This search looks for the share of Si replaced by Sn that gives SiO2 (P6_322) a mean nearest-neighbour distance of 1.665 Å, to within 0.010 Å. Each run is an r2SCAN-L calculation in VASP. The possible settings are 0, 25, 50, 75 and 100 %. Values between them were not calculated.

The search starts at 100 %. This gives 1.937 Å.
A result that is too high at an extreme setting leaves settings on one side only. The search therefore continued with 75 %. This run gave 1.802 Å.
A linear estimate from the last two runs puts the target near 50 %. The closest setting is 50 %, which gives 1.668 Å.
The value is within the tolerance of the target, so the search stopped.